At which biaxial strain in the (11-20) plane does the density of CoNiO2 (R-3m) reach 6.526 g/cm³, within 0.020 g/cm³? I answer this with rigid-ion Morse calculations in LAMMPS. The available settings are -2.4, -1.2, 0, +1.2 and +2.4 %. I cannot run the calculation at any other value.

The run at 0 % comes first and gives 6.634 g/cm³.

So far the result has been too high. Stretching a crystal usually lowers its density, which is why I chose +1.2 % for the next run. The result was 6.525 g/cm³. The search is complete after two runs, as the result falls within the tolerance.